For YAlN2 (P3m1), the biaxial strain in the (0001) plane was sought at which the density equalled 4.38 g/cm³ to within 0.01 g/cm³. The runs used PET-OMAD-S in UPET 0.3.1. The workflow allowed runs at -2.4, -1.6, -0.8 and 0 % and at no other settings.

Starting at 0 %, the calculated value was 4.26 g/cm³. The current value was too low, and stretching a crystal usually lowers its density. Accordingly, -0.8 % was chosen as the next setting. Its run gave 4.30 g/cm³. A straight line through the last two runs reached the target at about -2.40 %. The nearest setting available was -2.4 %, which gave 4.37 g/cm³. This value was accepted as within the tolerance, which ended the search.

Each run from the steps above appears in the table below, listed in the order of execution.

| strain (%) | density (g/cm³) |
|---|---|
| 0 | 4.26 |
| -0.8 | 4.30 |
| -2.4 | 4.37 |